The task is to find which of 13 films with (11-20) faces has a surface energy of 1.466 J/m², within 0.080 J/m². The surface energy is calculated for one candidate at a time, with PBEsol in GPAW. Previous calculations provide the mean nearest-neighbour distance of all candidates. The table below lists them.

```
candidate,crystal structure,film,mean nearest-neighbour distance (Å)
LiGaTe2(11-20),R3m,8.7 Å,2.573
NaYSO(11-20),P3m1,4.2 Å,2.160
GeSe(11-20),R3m,15.7 Å,2.593
MoP(11-20),WC type,4.8 Å,2.398
Al2AsP(11-20),R3m,17.7 Å,2.381
GeS(11-20),R3m,22.6 Å,2.472
VAlC2(11-20),R3m,4.9 Å,1.859
AlCu(11-20),R-3m,4.1 Å,2.548
Al2CoCu3(11-20),R-3m,3.9 Å,2.410
Ge2TeSe(11-20),R3m,6.1 Å,2.560
SrGe2(11-20),CdI2 type,6.2 Å,2.805
B2SbAs(11-20),R3m,5.3 Å,2.072
SiGe2Pb(11-20),R3m,8.3 Å,2.489
```

The choice of candidates is guided by earlier results. For films with (11-20) faces, those with a larger mean nearest-neighbour distance mostly have a lower surface energy.

A first calculation for NaYSO(11-20) yields a surface energy of 0.464 J/m². The target is higher than this. A smaller mean nearest-neighbour distance is needed. VAlC2(11-20), with 1.859 Å, yields 2.253 J/m². A straight line through the last two results puts the target at a mean nearest-neighbour distance of about 1.991 Å. Among the remaining candidates, B2SbAs(11-20) comes nearest, at 2.072 Å. It gives 1.394 J/m². The target of 1.466 J/m² is reached within the tolerance. This crystal is the answer, found after three runs.